In this exercise, we look for the share of Se replaced by S at which Bi2TeSe2 (R-3m) has a band gap of 1.00 eV, to within 0.02 eV. The calculations use r2SCAN in VASP 6.6.1. For the geometry, we used structures that had already been relaxed with r2SCAN+D3(BJ). In this exercise, calculations are limited to 0, 25, 50, 75 and 100 %.

We start at 100 % and get 1.41 eV.
With 50 %, the next run gives 1.22 eV. This is the only direction left, because the first run used the last setting at one end of the range and its value was too high.
That moved toward the target, but not far enough. The next run is further on, at 0 %, and gives 1.01 eV.
This is within the tolerance, so the search ends here.